Which of these 12 elemental crystals has a transverse speed of sound of 3.32 km/s, within 0.10 km/s? I calculated the transverse speed of sound with r2SCAN in the unnamed code, one candidate at a time. I collected the volume per atom of the candidates from earlier calculations in this table:

```json
[
  {"candidate": "Sc", "structure": "P6/mmm", "volume per atom (Å³)": 24.645},
  {"candidate": "Pd", "structure": "Fd-3m", "volume per atom (Å³)": 15.801},
  {"candidate": "Ca", "structure": "fcc", "volume per atom (Å³)": 43.127},
  {"candidate": "Cu", "structure": "fcc", "volume per atom (Å³)": 11.428},
  {"candidate": "Al", "structure": "hcp", "volume per atom (Å³)": 16.027},
  {"candidate": "C", "structure": "diamond", "volume per atom (Å³)": 5.640},
  {"candidate": "Sn", "structure": "P6_3/mmc", "volume per atom (Å³)": 35.366},
  {"candidate": "Si", "structure": "Cmcm", "volume per atom (Å³)": 21.704},
  {"candidate": "Li", "structure": "hcp", "volume per atom (Å³)": 20.960},
  {"candidate": "Tc", "structure": "fcc", "volume per atom (Å³)": 14.286},
  {"candidate": "Y", "structure": "fcc", "volume per atom (Å³)": 33.112},
  {"candidate": "Si", "structure": "P6_3/mmc", "volume per atom (Å³)": 20.166}
]
```

The choice follows a trend seen earlier among elemental crystals, where a larger volume per atom mostly goes with a lower transverse speed of sound.

I began with Si (P6_3/mmc) and got 5.42 km/s. Too high. I moved to Sc, whose volume per atom is larger at 24.645 Å³, and got 3.23 km/s. That is close enough to 3.32 km/s, so the search ends with this crystal.